# Searching films that contain magnesium for a target band gap

Using VASP with PBE, we go through 10 films that contain magnesium, one at a time, to find a band gap of 2.461 eV within 0.100 eV.

Here is the mean nearest-neighbour distance of each candidate, as found in earlier calculations.

```
candidate          crystal structure                    film  mean nearest-neighbour distance (Å)
MgS(001)                   rock salt                  15.7 Å                                2.576
Mg2Si(110)              antifluorite                   4.5 Å                                2.689
LaMgAlAu(110)                  F-43m                  12.7 Å                                2.975
Mg2ZnHgTe4(11-20)                R3m                  11.4 Å                                2.742
CaMgC4(010)                       Cm                   5.5 Å                                1.599
MgC2(001)                     I4/mmm                   5.6 Å                                1.576
Mg3Se2S(11-20)                  P3m1                   6.2 Å                                2.469
SrMg2(10-10)                P6_3/mmc                   5.6 Å                                3.271
MgAl2InCu2(110)                    –  9 Å, Mg at the surface                                2.541
Mg2TeS(010)                       Cm                   6.5 Å                                2.505
```

We let earlier results for films that contain magnesium guide the choice. In those, the ones with a larger mean nearest-neighbour distance mostly have a smaller band gap.

For SrMg2(10-10), the first candidate, we obtain 0.000 eV. The value falls short, so we look for a smaller mean nearest-neighbour distance. Mg3Se2S(11-20) has 2.469 Å and gives 2.667 eV. A linear estimate from the last two results points to a mean nearest-neighbour distance near 2.531 Å. Among those left, MgAl2InCu2(110) is closest with 2.541 Å, and its result is 0.000 eV. We need to go up, so we try a smaller mean nearest-neighbour distance: Mg2TeS(010) at 2.505 Å, which gives 2.436 eV. That matches the target of 2.461 eV, so this is the crystal we were looking for, found after four runs.